Target: a longitudinal speed of sound of 8.783 km/s for Si (diamond), within 0.030 km/s. The pressure is varied in PBE runs with VASP. The only available settings are 0, 2, 4, 6 and 8 GPa.

The first run, at 8 GPa, gives 9.180 km/s. Because the first run already sits at the end of the available range and its result is too high, the search continues on the one remaining side with 4 GPa, which yields 8.965 km/s. Drawing a straight line through the last two results puts the target near 0.6 GPa. The closest available setting is 0 GPa, which gives 8.696 km/s. A straight line through the two latest runs hits the target at about 1.3 GPa. At 2 GPa, the nearest available setting, the result is 8.838 km/s. No setting meets the target 8.783 km/s. The neighbouring settings 0 GPa and 2 GPa bracket it without either result falling within tolerance, and 2 GPa comes closest with 8.838 km/s. Linear interpolation between them puts the target near 1.2 GPa.